Among 10 crystals of four elements, one with a band gap of 2.7 eV is sought. The tolerance is 0.1 eV. Candidates are calculated one after another with RPBE in GPAW. A prior relaxation with PBEsol provided the structures for these calculations. The following table gives the mean atomic mass of each candidate, known beforehand.

| candidate | structure | mean atomic mass (u) |
|---|---|---|
| Sc2TiSiO7 | Cm | 25.26 |
| Sr2NbGaO6 | Fm-3m | 43.39 |
| YScGa2N4 | P3m1 | 41.17 |
| LiInAsCl | R3m | 58.03 |
| In3AuAs2Se2 | P-4m2 | 106.15 |
| La2AlFeO6 | P4/mmm | 45.66 |
| SrMnSbF | P4/nmm | 70.83 |
| TiTa2VSi8 | Cm | 57.12 |
| Ti2MnFeO6 | R3 | 30.25 |
| Sr2ZrTiO6 | I4/m | 41.03 |

The choice of candidates is guided by earlier results. For crystals of four elements, those with a higher mean atomic mass mostly have a smaller band gap.

1. The first run is for In3AuAs2Se2. It gives 0.0 eV.
2. The value is below the target. The next candidate should have a lower mean atomic mass. SrMnSbF has 70.83 u, and it gives 0.4 eV.
3. This result is too low. A crystal with a lower mean atomic mass is therefore next. This is Sr2ZrTiO6, with a mean atomic mass of 41.03 u. It gives 2.7 eV.

This is within the tolerance. This crystal is the one sought.